## Mean nearest-neighbour distance of TaNbMo2 (Heusler) as a function of biaxial strain in the (001) plane

For TaNbMo2 (Heusler), which biaxial strain in the (001) plane gives a mean nearest-neighbour distance of 2.7975 Å? Within 0.0008 Å is close enough. Calculations with SevenNet-0 in SevenNet 0.13.0 will tell. We can only run the calculations at -3, -2, -1 and 0 %.

At 0 %, the starting point, the value is 2.8044 Å. The result so far is too high. Physics gives a guide here: stretching a crystal usually moves its atoms apart. Following it, we choose -1 % and obtain 2.7991 Å. The change was in the right direction but too small. At -2 %, further along, we get 2.7951 Å. We stop here with no setting found. Between the neighbours -2 % and -1 %, the results straddle 2.7975 Å. Neither is within the tolerance. -1 % is nearest, giving 2.7991 Å. A straight line through both results hits the target at around -1.4 %.